The question addressed here is what strain along [010] under uniaxial stress gives TiTaWN3 (Cm) a volume per atom of 10.300 Å³, within 0.006 Å³. It is answered by a sequence of PBE calculations in GPAW 26.7.0. Calculations are available only at the following settings: -0.5, 0, +0.5 and +1 %.

A first calculation at +0.5 % returns 10.314 Å³. So far the result is too high. It is known that stretching a crystal usually gives it more volume. The search therefore moves to 0 %, which yields 10.285 Å³. The search ends without a setting that satisfies the tolerance. The results for 0 % and +0.5 %, which are adjacent among the available settings, bracket the target of 10.300 Å³, yet both fall outside the tolerance. The nearest result is 10.314 Å³, at +0.5 %. A straight line between the two points meets the target at approximately +0.26 %.